The thickness of a film with (11-20) faces is sought at which Si3C (R3m) has a surface energy of 1.13 J/m² within 0.01 J/m². Each run is a PBEsol calculation in VASP. The accessible settings are limited to 5, 6.7, 8.3 and 10 Å.

The search begins at 8.3 Å, giving 1.04 J/m².

The result falls short of the target, and one run cannot show the way, so a run at 10 Å follows. It yields 0.98 J/m².

Since the last step led away from the target, the search turns to 5 Å, giving 1.18 J/m².

With the target between the results at 5 Å and 8.3 Å, the next run at 6.7 Å gives 1.13 J/m².

This meets the target within the tolerance, and no further runs are needed.